The target is an entropy at 298 K of 24.08 J/(K·mol of atoms) ± 0.05 J/(K·mol of atoms) for HfCo2Si2 (I4/mmm). The required pressure is found from PBEsol runs in VASP 6.6.1. Calculations are available only at 0, 2, 4 and 6 GPa.

The run at 0 GPa returns 24.40 J/(K·mol of atoms). An end setting was tried first, and its result exceeded the target. Settings on one side are left, so 4 GPa is run next, yielding 23.72 J/(K·mol of atoms). The last two results, joined by a straight line, meet the target near 1.9 GPa. At 2 GPa, the closest available setting, the value is 24.05 J/(K·mol of atoms). This is within tolerance, and the search ends.

The complete sequence of runs is given in the following table.

```
pressure (GPa),entropy at 298 K (J/(K·mol of atoms))
0,24.40
4,23.72
2,24.05
```